## Search over strain along [0001] under uniaxial stress for a target band gap in ScInN2 (R-3m)

At which strain along [0001] under uniaxial stress does the band gap of ScInN2 (R-3m) come to 1.85 eV, within 0.01 eV? The question was answered with PBEsol calculations carried out in VASP 6.6.1. The calculations start from structures that had already been relaxed with PBE. Runs are available at -0.75, 0, +0.75 and +1.5 % and at no other settings, which means the setting in question can only be one of these.

The initial run is made at 0 % and gives 1.80 eV.

Since the value is too low and one run cannot indicate the direction, a second calculation is carried out at −0.75 %, with a result of 1.85 eV.

That is close enough to 1.85 eV to fall within the tolerance, and no further runs were needed.